Tuning the lattice parameter c of W2TeO9 (Cmmm) by pressure

I sought the pressure at which the lattice parameter c of W2TeO9 (Cmmm) comes to 3.8294 Å with a tolerance of 0.0030 Å, running PET-OMAD-S calculations in UPET 0.3.1 at several settings. Calculations are available only at the following settings: 0, 2.5, 5 and 10 GPa.

I started the search at 0 GPa, where the value comes out as 3.8368 Å. The value so far is too high. Since pressure usually shortens the lattice parameters, I move to 5 GPa, which gives 3.8063 Å. Because 0 GPa and 5 GPa give results on opposite sides of the target, I next ran at 2.5 GPa, which lies between them, and found 3.8209 Å. Between 0 GPa and 2.5 GPa, which are adjacent among the available settings, the result passes through 3.8294 Å, but neither setting gives a value within the tolerance. I therefore report 0 GPa as the closest, with 3.8368 Å. Linear interpolation places the target at about 1.2 GPa.